The question considered here is which of 12 crystals that contain nickel reaches an elastic constant C44 of 110 GPa to within 3 GPa. Calculations in MACE with MACE-MPA-0 address it, candidate by candidate.

Earlier calculations provide the volume per atom for every candidate. These values are collected below.

```json
[
  {"candidate": "SrTiNi2Sb2", "structure": "R3m", "volume per atom (Å³)": 21.7},
  {"candidate": "CoNiSn4", "structure": "P4/nmm", "volume per atom (Å³)": 20.2},
  {"candidate": "TiNiGe", "structure": "half-Heusler", "volume per atom (Å³)": 15.2},
  {"candidate": "ZrNi4Cu", "structure": "F-43m", "volume per atom (Å³)": 12.9},
  {"candidate": "CoNiPdSi6", "structure": "P3m1", "volume per atom (Å³)": 14.2},
  {"candidate": "MnZn2Al2Ni3", "structure": "P4/mmm", "volume per atom (Å³)": 12.4},
  {"candidate": "ScNiBi", "structure": "half-Heusler", "volume per atom (Å³)": 20.5},
  {"candidate": "LuNiPtSi2", "structure": "I4mm", "volume per atom (Å³)": 15.9},
  {"candidate": "Al3Ni2Cu3", "structure": "P-6m2", "volume per atom (Å³)": 13.2},
  {"candidate": "MnCoNi6", "structure": "P4/mmm", "volume per atom (Å³)": 11.2},
  {"candidate": "In2Ni3Cu3", "structure": "R-3m", "volume per atom (Å³)": 13.7},
  {"candidate": "ZrNiF6", "structure": "Fm-3m", "volume per atom (Å³)": 16.6}
]
```

The choice of candidates draws on earlier results for crystals that contain nickel, which indicate that a larger volume per atom mostly goes together with a lower elastic constant C44.

For In2Ni3Cu3, the first crystal considered, the elastic constant C44 comes out as 25 GPa. This value is too low, so a crystal with a smaller volume per atom is considered next: MnZn2Al2Ni3, whose volume per atom is 12.4 Å³. It gives 111 GPa. With this result, the crystal sought has been found, the target of 110 GPa having been met after two runs.